Choice of the strain along [11-20] under uniaxial stress for a wanted volume per atom in TiTaNbN3 (P-6m2)

The volume per atom of TiTaNbN3 (P-6m2) is to be brought to 10.50 Å³, within 0.01 Å³. The required strain along [11-20] under uniaxial stress is found by runs with PBE, done in VASP. Available settings: -1, 0, +1 and +2 %. No other settings can be run.

At +1 %, a first value of 10.44 Å³ is obtained. The present value is too low. The side to search is set by a known relation: stretching a crystal usually gives it more volume. Accordingly +2 % is used. It yields 10.50 Å³. This lies within the tolerance of the target. The search is finished after two runs.